The question here is at which share of Sr replaced by Ba the lattice parameter a of SrIF (single layer) reaches 4.235 Å, within 0.010 Å. Calculations with r2SCAN in the unnamed plane-wave code answer it. Since the calculations can only be done at 0, 25, 50, 75 and 100 %, the question really comes down to which of these settings gets closest.

A first run at 100 % gives 4.530 Å. Starting at an extreme setting has a useful consequence here: the value was too high, so every remaining candidate lies on the same side. The next run used 50 % and returned 4.397 Å. Still not there, although the change went the right way. The next setting is 25 %, further on, and it gives 4.313 Å. From the last two runs, a linear estimate gives about 2 %. Taking the nearest available setting, 0 %, the result is 4.236 Å. This is close enough to the target of 4.235 Å, and the search ends after four runs.